Among 17 crystals that contain tantalum, we look for a density of states near the Fermi level of 1.659 states/eV per atom, to within 0.040 states/eV per atom, running PBE in CP2K for one candidate after another.

From earlier calculations, each candidate has a known mean nearest-neighbour distance:

| candidate | structure | mean nearest-neighbour distance (Å) |
|---|---|---|
| TaNb3Sb2As2 | Cm | 2.675 |
| TiTa3 | Cmmm | 2.852 |
| TaW3 | Ama2 | 2.628 |
| TaSiGe2 | R3m | 2.458 |
| TaVS8 | P422 | 2.262 |
| ZrTaGe2 | Pmm2 | 2.811 |
| HfTaC2 | R3m | 2.079 |
| Ta2Nb2CN3 | C2/m | 2.202 |
| TaNbCo6 | P4/mmm | 2.568 |
| TiTaW2 | P4/mmm | 2.779 |
| Ti2TaPd3Ge3 | Amm2 | 2.579 |
| TaMoN2 | P-3m1 | 2.203 |
| Ta2Ni | I4/mcm | 2.568 |
| TiTaVC3 | I4mm | 2.108 |
| TaSi2Ge2C | Imm2 | 2.186 |
| HfTaSi2 | Immm | 2.637 |
| ScTaZnPt | P4mm | 2.799 |

The choice is guided by earlier results for crystals that contain tantalum: where the mean nearest-neighbour distance is larger, the density of states near the Fermi level is mostly higher too.

1. First up: TaSiGe2, with a density of states near the Fermi level of 0.648 states/eV per atom.
2. With the value too low, TiTa3 is tried next for its larger mean nearest-neighbour distance of 2.852 Å. Result: 1.648 states/eV per atom.

That matches the target of 1.659 states/eV per atom, so this is the crystal the search was looking for. Total: two runs.